We look for the pressure that brings the band gap of ScAl2InO6 (P-3m1) to 3.09 eV (tolerance 0.01 eV), calculating with PBEsol in VASP. Runs are restricted to 0, 3, 6 and 9 GPa, and no other settings can be requested.

The search begins at 0 GPa, with a result of 2.90 eV. Since the first run already sat at the end of the range and fell short of the target, only settings on one side are left. Next is 6 GPa: 3.09 eV. That is close enough to the target of 3.09 eV, and no further runs are needed.